For Si2GeO6 (C2), the strain along [001] under uniaxial stress was sought at which the volume per atom equalled 13.52 Å³ to within 0.01 Å³. The runs used MACE-MPA-0 in MACE 0.3.16. Only the settings -1.2, 0, +1.2 and +2.4 % were available for the runs.

A first calculation was made at +2.4 %. The result was 13.79 Å³. The current value was too high, and stretching a crystal usually gives it more volume. Accordingly, 0 % was chosen as the next setting. Its run gave 13.60 Å³.

A linear estimate from the last two runs put the target at about -1.0 %, so the next run was made at the nearest available setting, -1.2 %. It gave 13.52 Å³. This met the tolerance, and no further runs were needed. In total, three runs were made.